# Searching crystals that contain aluminium for a target formation energy

Among 15 crystals that contain aluminium, which one has a formation energy of -1.72 eV/atom, to within 0.08 eV/atom? Each candidate is calculated in turn with LDA, using Quantum ESPRESSO.

For every candidate, the mean atomic mass is already known and is given in the following table.

```
candidate             mean atomic mass (u)
LaAlO3 (R-3c)                           43
Al3Ga5SbAs4N3 (P3m1)                    56
AlGa3P4 (Cm)                            45
AlBSbN (P3m1)                           43
Sc2AlGa2InN6 (C2)                       38
Y2AlGa2InN6 (P1)                        45
Hf2AlRu3 (P-3m1)                       115
ScAl2N3 (Cm)                            23
Al2In3AsP4 (R3m)                        60
TaAl (P-3m1)                           104
AlAgO2 (I-42d)                          42
Sc2AlIn3N6 (P31m)                       45
AlAg (P-3m1)                            67
Al3AsPN (P3m1)                          33
Al2Fe4Co (R-3m)                         48
```

Earlier results for crystals that contain aluminium show that those with a higher mean atomic mass mostly have a higher formation energy, and we use this to guide the choice.

First, TaAl is calculated, giving a formation energy of 0.00 eV/atom. This is too high, so the next candidate should have a lower mean atomic mass: Al3Ga5SbAs4N3, with 56 u. It gives -0.24 eV/atom. Too high. A lower mean atomic mass should help, so Al3AsPN is next, with a mean atomic mass of 33 u. It gives -0.58 eV/atom. The value lies above the target, and the next choice is therefore ScAl2N3, with a lower mean atomic mass of 23 u. Its result is -1.75 eV/atom. This crystal meets the requirement, so no further candidates need to be checked.